We want the biaxial strain in its plane at which W2Se3S (single layer) has a mean nearest-neighbour distance of 2.473 Å, give or take 0.001 Å. To find it we run GFN1-xTB calculations with tblite. Keep in mind, though, that runs are possible at 0, +0.5, +1 and +2 % and nowhere in between.

Our opening run at 0 % yields 2.470 Å.

The value so far is too low, and since stretching a crystal usually moves its atoms apart, the next setting to try is +0.5 %, which gives 2.473 Å.

That is within the tolerance of the target, so the search stops here.